**Which of the crystals of space group P4/mmm has the mean nearest-neighbour distance we need**

To find a crystal with a mean nearest-neighbour distance of 2.2243 Å (within 0.0300 Å) among 11 crystals of space group P4/mmm, I ran PET-MAD-S 1.6 calculations in UPET 0.3.1, one candidate after another. Here are the candidates with their mean atomic mass, which we already know:

| candidate | mean atomic mass (u) |
|---|---|
| LaYN2 | 64 |
| CrWO6 | 41 |
| TaMo | 138 |
| ZrSiN2 | 37 |
| Hf2SN | 101 |
| HfTiCN | 63 |
| Cs2SnPbCl6 | 80 |
| ZnInAg6 | 103 |
| Al4Ni3Pt | 60 |
| Cs2ScAgCl6 | 63 |
| NaPb | 115 |

For crystals of space group P4/mmm, previous results suggest that where the mean atomic mass is higher, the mean nearest-neighbour distance is mostly larger too. I let that guide the search.

First up was Cs2ScAgCl6, at 2.7186 Å. That is too high, so the next candidate had a lower mean atomic mass: ZrSiN2, at 37 u. It gave 2.2334 Å. So this is the crystal in question, and the search ended after two runs.